### Which thickness of a film with (10-11) faces gives CdTiO3 (R-3) the band gap we want?

Using r2SCAN in VASP 6.6.1, I look for the thickness of a film with (10-11) faces at which the band gap of CdTiO3 (R-3) equals 2.74 eV, within 0.02 eV. For this exercise, runs are possible at 4.3, 8.7, 13 and 17.4 Å only.

At 17.4 Å, the first result is 3.17 eV. Too high on the first run, at a setting that cannot be pushed further: so the remaining candidates all lie on one side. The next run uses 13 Å and gives 3.16 eV. Still not far enough, although the direction is right. The run at 8.7 Å gives 3.05 eV. The last step went the right way but not far enough, so I go further, to 4.3 Å. This gives 2.73 eV. This is within the tolerance of the target, so I stop here after four runs.